Searching crystals that contain carbon for a target longitudinal speed of sound

Among 10 crystals that contain carbon, one is sought whose longitudinal speed of sound is 10.05 km/s within 0.20 km/s. Calculations with MACE-MPA-0 in MACE are run on one candidate after another. The mean atomic mass of every candidate is already known and listed below.

| candidate | mean atomic mass (u) |
|---|---|
| Ti3CN2 (P-3m1) | 31 |
| TiSi4C5 (R3m) | 22 |
| NbCrAlC (P6_3mc) | 46 |
| Hf4TiC5 (Immm) | 82 |
| HfTaNb2C4 (P4/mmm) | 74 |
| YRe2GeC (Cmcm) | 109 |
| ZrNbC2 (P-3m1) | 52 |
| Ta5SiC6 (P31m) | 84 |
| Ta2Al3C4 (P6_3/mmc) | 55 |
| Mn6ZnHgCN (P4mm) | 62 |

The choice is guided by earlier results for crystals that contain carbon. There, crystals with a higher mean atomic mass mostly had a lower longitudinal speed of sound.

1. For Hf4TiC5, the first candidate, the calculation gives 6.89 km/s.
2. That is too low, so next is a crystal with a lower mean atomic mass. This is NbCrAlC, at 46 u, and it gives 7.24 km/s.
3. The last result sits below the target. Next comes TiSi4C5, with its lower mean atomic mass of 22 u, and it gives 10.37 km/s.
4. By a linear estimate, the target needs a mean atomic mass of about 24 u. Among the remaining crystals, Ti3CN2 is closest at 31 u. Its result is 10.11 km/s.

So the answer is Ti3CN2, with 10.11 km/s against a target of 10.05 km/s.